Finding the pressure that gives AlAs (zinc blende) a chosen minimum direct gap

For AlAs (zinc blende), we search for the pressure at which the minimum direct gap equals 2.63 eV within 0.03 eV. All runs use PBEsol in SIESTA 5.4.2. Runs are possible at 0, 1.5, 3, 4.5 and 6 GPa, and at no other setting.

The search begins at 0 GPa, which gives 1.98 eV. Since the first run sits at the end of the range and falls short, the next step goes the only way left. We try 1.5 GPa and obtain 2.15 eV. Through the last two results, a straight line hits the target near 5.7 GPa. At 6 GPa, the nearest setting we can use, we get 2.63 eV. This matches the target 2.63 eV within the tolerance, so no further run is needed. The search uses three runs.

The following table collects the runs in the sequence in which they are carried out.

```
pressure (GPa)  minimum direct gap (eV)
0                                  1.98
1.5                                2.15
6                                  2.63
```